Determination of the biaxial strain in the (001) plane at which ZrTiO4 (I-4m2) attains a target mean nearest-neighbour distance

The biaxial strain in the (001) plane at which the mean nearest-neighbour distance of ZrTiO4 (I-4m2) reaches 1.986 Å, within 0.001 Å, was sought by calculations at the r2SCAN level with the unnamed plane-wave code. Calculations can be performed only at the following settings: -1, 0, +1 and +2 %.

The starting point was 0 %, for which 1.983 Å was found.

So far the result is too low. It is known that stretching a crystal usually moves its atoms apart. Accordingly, +1 % is chosen as the next setting, and 1.986 Å is obtained. This lies within the tolerance, and the search is ended.